We look for the pressure at which Rb (bcc) has a change in volume per atom of −42.91 %, within 1.00 %, and run PET-OMAD-S calculations in UPET to find it. Runs exist only at the following settings: 2, 4, 6 and 8 GPa.

At 2 GPa, the first calculation yields −30.97 %. A value that is too high at the outermost setting leaves only one direction open. The search therefore tries 6 GPa next and obtains −49.34 %. A linear estimate from the last two runs puts the target near 4.6 GPa. We run at 4 GPa, the closest setting available, and obtain −42.90 %. With this result inside the tolerance, the search is complete.